For Cu2SiS3 (Cmc2_1), the strain along [100] under uniaxial stress is sought that gives a minimum direct gap of 1.799 eV, with a tolerance of 0.005 eV. All runs use r2SCAN in the unnamed code. The protocol allows calculations at -2, -1, 0, +1 and +2 % and at no intermediate or further settings.

First setting: -1 %. Result: 1.730 eV. With the result below the target and only one point available, a probe at +1 % follows and yields 1.781 eV.

Estimate (straight line through the last two runs): about +1.7 %. Next run at +2 %, nearest available. Result: 1.800 eV. The value is within the tolerance, which ends the search after three runs.